Using UPET with PET-OMat-S, we search for the biaxial strain in the (11-20) plane at which the density of YAl3Ni2 (P6/mmm) comes to 5.095 g/cm³ within 0.010 g/cm³. Runs are only possible at the following settings: -4.5, -3, -1.5 and 0 %.

The first run, at -4.5 %, gives 5.273 g/cm³.
It is well established that stretching a crystal usually lowers its density. With the current value too high, the sensible next choice is -1.5 %, and it yields 5.091 g/cm³.
The result falls within the tolerance, which completes the search in two runs.